We need the strain along [11-20] under uniaxial stress that brings the transverse strain of SnC (P6_3mc) to 0.38 %, within 0.04 %. Runs are made with LDA in VASP 6.6.1. The run grid is fixed at -1.6, -0.8, +0.8 and +1.6 %. Points between these settings cannot be run.

Start at +0.8 %. Result: -0.18 %. The value so far is too low. Since a crystal that is stretched in one direction usually shrinks across it, the next setting is -1.6 %. It gives 0.36 %. That meets the target of 0.38 % within the tolerance. No further runs are needed.